For Bi3SbTe6 (R3m), we searched for the biaxial strain in the (0001) plane at which the density equals 7.455 g/cm³ to within 0.010 g/cm³, using PET-MAD-S 1.6+D3(BJ) as implemented in UPET. The setting can take only the values -3, -2, -1 and 0 %, and no other values were available for the calculations.

We started at 0 %, which gives 7.300 g/cm³. Our value is too low. We know that stretching a crystal usually lowers its density, so the next setting to try is −1 %, and it yields 7.371 g/cm³.

A straight line through the last two runs reaches the target at about −2.2 %. The nearest available setting is −2 %, which gives 7.452 g/cm³. That result lies within the tolerance, so the search stops after three runs.